# Tuning the density of Ga3SbN2 (P3m1) by biaxial strain in the (0001) plane

We search for the biaxial strain in the (0001) plane that brings the density of Ga3SbN2 (P3m1) to 5.900 g/cm³ ± 0.010 g/cm³, using r2SCAN+rVV10 in VASP. No settings other than 0, +0.75, +1.5 and +2.25 % can be run.

The search begins at +0.75 %, with a result of 5.967 g/cm³.

The search moves to +2.25 %, because the value is too high and stretching a crystal usually lowers its density. The result there is 5.836 g/cm³.

A linear estimate from the last two points gives about +1.52 %. The closest setting available, +1.5 %, gives 5.903 g/cm³.

That matches the target of 5.900 g/cm³ within the tolerance, and the search stops here.